This section searches 11 films with (10-10) faces for a surface energy of 0.752 J/m², with a tolerance of 0.040 J/m². The calculations use SevenNet-0 in SevenNet and proceed candidate by candidate.

Previous calculations supply the mean nearest-neighbour distance for all candidates. They are listed below.

\begin{tabular}{lrrr}
\hline
candidate & crystal structure & film & mean nearest-neighbour distance (Å) \\
\hline
MgAl(10-10) & R-3m & 14.0 Å & 2.8746 \\
GaInN2(10-10) & R-3m & 5.5 Å & 1.9641 \\
InN(10-10) & wurtzite & 12.3 Å & 2.1367 \\
ScGa2InO6(10-10) & P-3m1 & 8.6 Å & 1.9651 \\
CuI(10-10) & wurtzite & 7.3 Å & 2.5433 \\
ZnS(10-10) & P6\_3mc & 7.7 Å & 2.2439 \\
CaGe2(10-10) & P6\_3mc & 6.9 Å & 2.7036 \\
Re2N(10-10) & P6\_3/mmc & 5.0 Å & 2.0624 \\
Zr2CN(10-10) & R-3m & 4.7 Å & 2.1248 \\
NbN(10-10) & NiAs type & 5.2 Å & 2.1389 \\
CuAuSn2(10-10) & P-3m1 & 3.7 Å & 2.6664 \\
\hline
\end{tabular}

Among films with (10-10) faces, a larger mean nearest-neighbour distance has in earlier results mostly gone together with a lower surface energy. The search draws on this tendency.

The first candidate is InN(10-10). Its surface energy comes out as 1.108 J/m².

The next candidate, ZnS(10-10), has a larger mean nearest-neighbour distance of 2.2439 Å, since the last result was too high. It gives 0.757 J/m².

The tolerance is satisfied. The search ends with this crystal.